**Which of the crystals that contain scandium comes closest to the wanted effective hole mass**

Which of 10 crystals that contain scandium has an effective hole mass of 0.73 mₑ, within 0.03 mₑ? The effective hole mass is calculated with PBEsol in VASP 6.6.1, one candidate at a time. Earlier calculations give the band gap for every candidate. The values are as follows.

| candidate | structure | band gap (eV) |
|---|---|---|
| Y2Sc2InN5 | Immm | 0.5 |
| ScTaPb2O6 | C2/m | 2.2 |
| ScTlSeS | R3m | 0.5 |
| SrSc2ZrO6 | I-42m | 2.8 |
| Sc2GaInSi4O14 | C2 | 3.9 |
| Sc4Cu3AgO8 | R-3m | 2.1 |
| Y3ScAl4In4N12 | P3m1 | 1.5 |
| Sc3Ge2N3O4 | I-4m2 | 1.4 |
| YSc3GaInN6 | Cm | 1.1 |
| LaScB2Te6 | R-3 | 0.7 |

Earlier results for crystals that contain scandium show that those with a larger band gap mostly have a larger effective hole mass. This guides the choice. The calculation for Sc4Cu3AgO8, the first candidate, yields 0.90 mₑ. To bring the value down, a candidate with a smaller band gap is taken: Y3ScAl4In4N12, at 1.5 eV. The result is 0.71 mₑ. The result matches the target of 0.73 mₑ within the tolerance. This crystal is the one looked for.